Among 8 crystals that contain oxygen, the one sought has a band gap of 2.32 eV, allowing 0.10 eV. Its band gap is obtained candidate by candidate with PBE in GPAW. The geometries used here come from an earlier relaxation with LDA.

The table lists the candidates with their known mean atomic masses.

```
candidate           mean atomic mass (u)
NaLiNb2O6 (R3)                      31.2
MgGeO3 (R-3)                        29.0
YH3O3 (P6_3/m)                      20.0
BaSrTi2O6 (P4/mmm)                  41.7
TaAlO4 (P-4m2)                      45.3
TaRuO4 (Cmmm)                       57.7
CaZnO2 (P3m1)                       34.4
ZrTiO4 (I-4m2)                      33.8
```

For crystals that contain oxygen, earlier results show that the band gap is mostly smaller where the mean atomic mass is higher. This rule guides which candidate comes next.

A first calculation, for BaSrTi2O6, yields 1.90 eV. With the result too low, CaZnO2 is chosen for its lower mean atomic mass of 34.4 u. It returns 1.73 eV. Against expectation, the result for CaZnO2 moves away from the target, so mean atomic mass is not the only influence. Since the result falls short of the target, MgGeO3 follows, its mean atomic mass being lower at 29.0 u. The result is 4.30 eV. On a straight line through the previous two results, the target falls at a mean atomic mass of about 33.2 u. Next is ZrTiO4 (33.8 u), giving 2.34 eV. The search ends here, since this crystal meets the target of 2.32 eV.